Screening crystals that contain tantalum by formation energy

We looked for a crystal among 13 crystals that contain tantalum whose formation energy is -1.0974 eV/atom, within 0.1000 eV/atom, calculating one candidate at a time using PBEsol in Quantum ESPRESSO. The table below gives the mean atomic mass of each candidate, which is known beforehand.

| candidate | structure | mean atomic mass (u) |
|---|---|---|
| NaLa2TaO6 | P2_1/c | 57.78 |
| Ta2Mo | Fmmm | 152.62 |
| ZrTaNb2N4 | Pmm2 | 64.25 |
| TaNb4P5 | P-6m2 | 70.74 |
| TiTaAlMo | P4mm | 87.94 |
| Ta4Cr2N3 | C2/m | 96.65 |
| TaNbMo2 | Heusler | 116.44 |
| TaFe3 | Cu3Au type | 87.12 |
| TiTa2C3 | C2/m | 74.30 |
| TaRuP2 | Pmm2 | 85.99 |
| CaTa2O6 | P-31m | 55.33 |
| Ta3CuO8 | Pmmn | 61.20 |
| Ti3Ta2NbC6 | P2/m | 55.87 |

Among crystals that contain tantalum, a higher mean atomic mass has mostly gone with a higher formation energy in earlier results, and the search uses this.

First in line is TiTa2C3. Its formation energy is -0.8104 eV/atom. Above the target, so the search turns to a lower mean atomic mass. For ZrTaNb2N4, with a mean atomic mass of 64.25 u, the result is -1.4708 eV/atom. A linear estimate from the last two results points to a mean atomic mass near 69.93 u. The closest remaining candidate is TaNb4P5, at 70.74 u, which yields -1.0837 eV/atom. The search is finished: this is the crystal that was sought, found after three runs.